Which strain along [010] under uniaxial stress brings the band gap of Al5InP6 (Cm) to 2.331 eV, give or take 0.020 eV? Runs with HSE06@PBE in GPAW settle it. Before these calculations, the crystal structures were relaxed with PBE. The available runs cover -3, -2, -1 and 0 % and nothing in between.

We start at 0 % and obtain 2.450 eV. An extreme setting was tried first, and the result was too high. The settings on the far side of it do not exist, so the search turns to -1 %. This run gives 2.365 eV.

That step went the right way but not far enough, so the next run goes further, to -3 %. It gives 2.169 eV. The results at -3 % and -1 % bracket the target. A run at -2 %, between them, yields 2.269 eV. Between -2 % and -1 %, neighbours among the available settings, the results bracket the target of 2.331 eV without either landing inside the tolerance. -1 % comes closest, at 2.365 eV. Linear interpolation places the target at about -1.4 %.